Calculations with rev-vdW-DF2 in VASP are used to determine the biaxial strain in the (0001) plane at which ScGe2SbTe5 (P3m1) attains a volume per atom of 28.414 Å³, to within 0.050 Å³. It should be kept in mind that the available settings are restricted to -3, -2, -1 and 0 %, and no calculation can be performed between or beyond them.

We begin at 0 %, where the calculation gives 29.149 Å³. It is known that stretching a crystal usually gives it more volume. With the current value too high, this fixes the side on which the search must continue, and the run with -1 % returned 28.794 Å³. On a linear estimate based on the last two runs the target lies at roughly -2.1 %. Of the settings available, -2 % comes closest, and there the result is 28.439 Å³. That is close enough to 28.414 Å³, so no further run is needed.